**Finding the biaxial strain in the (001) plane at which Ni3RuSiGe3 (Pm) reaches a chosen volume per atom**

For Ni3RuSiGe3 (Pm), the task is to find the biaxial strain in the (001) plane at which the volume per atom comes to 13.647 Å³, give or take 0.030 Å³. The runs were done with PBE in SIESTA 5.4.2. One thing to be aware of is that the setting cannot be varied freely. Runs are possible at -2.4, -1.2, 0, +1.2 and +2.4 % and at no other values.

I started at 0 %, which gives 13.873 Å³. The current result is too high, and stretching a crystal usually gives it more volume. Putting those two together, the next setting to try was -2.4 %. It gave 13.538 Å³. The last two points, joined by a straight line, hit the target at about -1.6 %. The nearest setting to that is -1.2 %, which comes out at 13.706 Å³. Between -2.4 % and -1.2 % there is no setting left to try, and neither result is within the tolerance of the target. The target, 13.647 Å³, lies between them. The nearest result is that of -1.2 %, 13.706 Å³, and a linear interpolation puts the crossing at about -1.6 %.